### What biaxial strain in its plane gives ZrPtTe2Se2 (single layer) the minimum direct gap we are after

Our target is a minimum direct gap of 0.949 eV for ZrPtTe2Se2 (single layer), within 0.010 eV, and the setting to vary is the biaxial strain in its plane. Each run is an r2SCAN calculation in GPAW. Any answer has to come from a short list, since runs are available at -1.5, 0, +1.5 and +3 % and nowhere in between.

We begin at -1.5 %, which yields 0.682 eV.
The search began at an extreme setting, and the result came out too low. That leaves settings on one side only. Trying +1.5 % next gives 0.884 eV.
Drawing a straight line through the two most recent results puts the target near +2.5 %. We run at +3 %, the closest setting on offer, and get 0.946 eV.
This falls within the tolerance of the target, and the search ends after three runs.

For reference, all the runs are gathered in the table that follows, in the order they were made.

```
strain (%)	minimum direct gap (eV)
-1.5	0.682
1.5	0.884
3	0.946
```